The task is to pick out, from 9 crystals that contain lanthanum, one with a band gap of 1.5 eV within 0.1 eV. The candidates are calculated singly with LDA in Quantum ESPRESSO. For the geometry, we relied on structures relaxed earlier with r2SCAN. Each candidate's mean atomic mass is known in advance, and the list is below.

| candidate | structure | mean atomic mass (u) |
|---|---|---|
| LaRhGe3 | I4mm | 91.9 |
| NaLaZrHfO6 | I-4 | 52.8 |
| KLaZrTiO6 | I-4 | 41.3 |
| LaCo2B2 | I4/mmm | 55.7 |
| LaNbSe4 | I4_1/a | 91.3 |
| LaVO4 | I4_1/amd | 42.3 |
| LaTiAlPbO6 | P4/nmm | 51.7 |
| La3GaIn2Pt3 | Amm2 | 144.6 |
| LaMgInO4 | I4mm | 48.9 |

Previous calculations on crystals that contain lanthanum show a pattern: where the mean atomic mass is higher, the band gap is mostly smaller. This steers our choice.

We began with LaCo2B2, whose band gap comes out at 0.0 eV. The result is below the target, so the next pick has a lower mean atomic mass. That is KLaZrTiO6, with 41.3 u, and it gives 2.6 eV. Going by a linear estimate from the last two results, the target lies at a mean atomic mass of about 47.4 u. The best match left is LaMgInO4 at 48.9 u, giving 1.5 eV. The search ends with LaMgInO4, whose result of 1.5 eV meets the target. In all, it needed three runs.